Among 13 crystals that contain scandium, we want one with an effective electron mass of 0.850 mₑ, give or take 0.070 mₑ. The calculations use PBE in CP2K and treat one candidate per run. Before these calculations, the structures had been relaxed with PBEsol. The table below lists the band gap of every candidate, as known from earlier calculations.

| candidate | band gap (eV) |
|---|---|
| ScGaO3 (R32) | 3.900 |
| ScTaO4 (P2_1) | 3.185 |
| Sc2FeBiO6 (Cm) | 1.280 |
| Sc3GaInN5 (Cm) | 1.062 |
| YScIn2N4 (Cm) | 1.243 |
| Mg3ScGaO6 (R3m) | 2.684 |
| Y3ScO6 (P3m1) | 3.703 |
| ScAl2Cu3O6 (C2/m) | 2.043 |
| YScAlN3 (P3m1) | 0.315 |
| ScTaO4 (I4_1md) | 3.245 |
| Y2Sc2InN5 (R3m) | 0.591 |
| ScInO3 (R32) | 2.918 |
| Sc3Ga2N5 (R-3m) | 0.943 |

The search is guided by a trend seen in earlier results for crystals that contain scandium. Those with a larger band gap mostly also have a larger effective electron mass.

Our first calculation, for Y2Sc2InN5, gives an effective electron mass of 0.340 mₑ. The target lies above this result, so the search continues with Sc3GaInN5, which has a larger band gap of 1.062 eV. It yields 0.463 mₑ. Drawing a straight line through the last two results, we expect the target near a band gap of 2.544 eV. The closest remaining candidate is Mg3ScGaO6 at 2.684 eV, which gives 0.484 mₑ. Too low, so we choose a larger band gap. The next candidate is ScInO3 (2.918 eV), which gives 0.356 mₑ. Against the rule of thumb, ScInO3 takes us further from the target. Clearly other factors matter besides the band gap, so the search continues. Since the value is too low, we pick ScTaO4 (I4_1md), whose band gap is larger at 3.245 eV. The calculation gives 0.897 mₑ. That settles it after five runs: this crystal is the one we were looking for.